Finding the share of Se replaced by S at which Ga2TeSe2 (I4_1md) reaches a target lattice parameter a

At which share of Se replaced by S does the lattice parameter a of Ga2TeSe2 (I4_1md) reach 7.2052 Å, within 0.0100 Å? Calculations with PBEsol in VASP 6.6.1 answer this. Calculations can be done at 0, 25, 50, 75 and 100 % and at no other setting.

Starting at 50 %, the result is 7.1552 Å.
Too low as it stands, the result leaves the direction open, so a second run is made at 75 %, giving 7.1087 Å.
A straight line through the two latest results crosses the target near 23 %. The closest available setting is 25 %, and it yields 7.2095 Å.
With this value the target of 7.2052 Å is met, and no further run is needed.